Sought: which of 11 crystals of three elements has a band gap of 0.57 eV, within 0.10 eV. The band gap is calculated with vdW-DF3-opt1 in Quantum ESPRESSO, one candidate at a time. Structures were relaxed beforehand with HSE06, not with the method used here. For guidance, the already known mean atomic mass of every candidate is tabulated below.

```
candidate         mean atomic mass (u)
AuIrTe2 (R-3m)                   161.1
AuIrSe2 (R-3m)                   136.8
W3MoO12 (I4mm)                    52.5
BiVO4 (I4_1/amd)                  54.0
YTaO4 (P2/c)                      55.6
BaGeF6 (R-3m)                     40.5
InBiO3 (R3c)                      74.4
AuIrS2 (R-3m)                    113.3
SiC3N4 (Pm)                       15.0
Mg3CdSe4 (P-43m)                  62.7
Bi2SO2 (Pnnm)                     96.4
```

Previous results for crystals of three elements indicate that a higher mean atomic mass mostly comes with a smaller band gap. Candidates were chosen with this in mind.

1. The search starts with Mg3CdSe4, for which a band gap of 1.91 eV is obtained.
2. Since the last value exceeds the target, a candidate with a higher mean atomic mass is chosen. Bi2SO2 (96.4 u) gives 0.88 eV.
3. A straight line through the last two points meets the target at a mean atomic mass of about 106.5 u. AuIrS2 is taken as nearest, at 113.3 u, and gives 0.95 eV.
4. Against the rule of thumb, AuIrS2 moved the result away from the target. Clearly the mean atomic mass is not the only factor, and the search goes on. To bring the result down, AuIrSe2 is calculated next, with a higher mean atomic mass of 136.8 u. It gives 0.55 eV.

This crystal matches the target, so the search is stopped. Total: four runs.